For ZrTe2 (CdI2 type), the pressure is varied until the lattice parameter c comes to 6.36 Å, within 0.01 Å. The calculations use PBE+D3(BJ) in VASP. Runs are possible at 0, 2, 4 and 6 GPa only.

A first calculation at 0 GPa yields 6.54 Å.

Because pressure usually shortens the lattice parameters, a value that is too high calls for a move toward 4 GPa. That run gives 6.37 Å. This meets the target: 4 GPa gives 6.37 Å.